Selecting from crystals of four elements by target formation energy

This brief searches 12 crystals of four elements for a formation energy of -0.56 eV/atom within 0.10 eV/atom. Candidates are calculated one by one with PBEsol in the unnamed code. The table sets out the mean nearest-neighbour distance of every candidate, as known from earlier calculations.

| candidate | structure | mean nearest-neighbour distance (Å) |
|---|---|---|
| ZrNbCN | P3m1 | 2.229 |
| Hg2Ge2Sb3P | C2 | 2.516 |
| TiAl2W3C2 | P-6m2 | 2.270 |
| MnCdTeSe | Cm | 2.555 |
| LaGdCuO4 | Cmmm | 2.144 |
| Al2GaInSb4 | P3m1 | 2.681 |
| YSc2In2N5 | Imm2 | 2.267 |
| PdPt3Si2Ge2 | Pm | 2.453 |
| Bi8Te3SeO8 | C2/m | 2.529 |
| ZrHfW2O8 | P2/m | 1.998 |
| InCuSn2O6 | Pmm2 | 2.003 |
| Al2CuAgS4 | I-4 | 2.295 |

In crystals of four elements, as earlier results show, a higher formation energy mostly accompanies a larger mean nearest-neighbour distance. The search uses this as a guide. The search starts with ZrHfW2O8, which gives -2.53 eV/atom. The last result is too low, so a crystal with a larger mean nearest-neighbour distance comes next: Hg2Ge2Sb3P, at 2.516 Å. It gives 0.09 eV/atom. A straight line through the last two results puts the target at a mean nearest-neighbour distance of about 2.387 Å. Of those left, PdPt3Si2Ge2 comes nearest (2.453 Å) and gives -0.62 eV/atom. PdPt3Si2Ge2 meets the target with -0.62 eV/atom, after three runs.